Using PBEsol in Quantum ESPRESSO, we calculate the minimum direct gap of 10 crystals that contain aluminium one at a time until we find one that reaches 1.282 eV within 0.080 eV. The table below gives the formation energy of every candidate, taken from earlier calculations.

| candidate | structure | formation energy (eV/atom) |
|---|---|---|
| AlGa3P4 | I-42m | -0.4476 |
| Y2AlGaAs4 | Cm | -0.5354 |
| TaAlPb2O6 | P4/mmm | -2.2840 |
| AlGa5As3P3 | Pmm2 | -0.3693 |
| YAlIn2N4 | Pmm2 | -0.5835 |
| NbAlPb2O6 | Amm2 | -2.2051 |
| BaZrAl2O6 | P2_1/m | -2.9215 |
| Y2ScAlN4 | C2/m | -1.6322 |
| Al3InAs2P2 | P3m1 | -0.3946 |
| AlF3 | R-3c | -3.5608 |

Within crystals that contain aluminium, earlier results show that a smaller minimum direct gap is mostly found together with a higher formation energy, and we let this guide the choice.

The first candidate is TaAlPb2O6, and the calculation gives a minimum direct gap of 1.461 eV. As the last result is too high, we pick NbAlPb2O6, whose formation energy of -2.2051 eV/atom is higher, and find 1.297 eV. That falls within the tolerance, so the search ends here with this crystal after two runs.